**The density of crystals of space group Cmcm that contain palladium and the search for a target value**

The aim is to find, among 14 crystals of space group Cmcm that contain palladium, a crystal whose density is 9.0 g/cm³ within 0.4 g/cm³. Each candidate is calculated in turn with PET-OMat-S in UPET. The table gives the mean atomic mass, already known, for every candidate.

| candidate | mean atomic mass (u) |
|---|---|
| NaPdSi2 | 46.4 |
| FePd6Pt | 111.2 |
| HgPdSi2 | 90.8 |
| Na2PdAs2 | 60.4 |
| LiPdSi2 | 42.4 |
| ScZnPd | 72.3 |
| SrPdS2O | 54.8 |
| AgPdSi2 | 67.6 |
| Cs2PdAs2 | 104.4 |
| SrPd | 97.0 |
| AuPd2 | 136.6 |
| LaPd | 122.7 |
| Au2Pd | 166.8 |
| K2PdAs2 | 66.9 |

Among crystals of space group Cmcm that contain palladium, a higher mean atomic mass mostly goes with a higher density, according to earlier results. The choice of candidate follows this.

The search starts with Cs2PdAs2, which gives 4.8 g/cm³.

Since the value is too low, AuPd2 follows, with its higher mean atomic mass of 136.6 u. The result is 14.0 g/cm³.

A linear estimate puts the target near a mean atomic mass of 119.1 u, so LaPd, the nearest remaining at 122.7 u, comes next. The result is 7.9 g/cm³.

After three runs, the search ends without a match. The results and the search rule point to a mean atomic mass between 122.7 u and 136.6 u, and none of the remaining untried candidates lies in that range. The closest was LaPd, with 7.9 g/cm³.